For InSb (zinc blende), the share of Sb replaced by Bi is sought at which the mean nearest-neighbour distance equals 2.8127 Å to within 0.0040 Å. The calculations employ LDA and were run in CP2K. Only the settings 0, 25, 50, 75 and 100 % are open to calculation in the present work.

The initial run was made at 50 % and produced 2.8248 Å.

To determine the direction of change, given that the value is too high, a second run was made at 100 %. It produced 2.8749 Å.

The last step went in the wrong direction, so the next run was made on the other side, at 25 %. It gave 2.8115 Å.

This lies within the tolerance of the target, and the search is concluded after three runs.